## Finding the biaxial strain in the (0001) plane that gives HfSiC2 (R3m) the wanted band gap

At which biaxial strain in the (0001) plane does the band gap of HfSiC2 (R3m) come to 1.297 eV, within 0.009 eV? Calculations with PBE in GPAW answer this. Structures were not relaxed with the method used here but earlier, with r2SCAN. Keep in mind that calculations are possible at -2.4, -1.2, 0, +1.2 and +2.4 % only.

The first run, at 0 %, gives 1.263 eV. At this point the result is too low, but one run cannot show the direction. A second run at +1.2 % yields 1.301 eV. That is close enough to 1.297 eV to lie within the tolerance, so the search stops after two runs.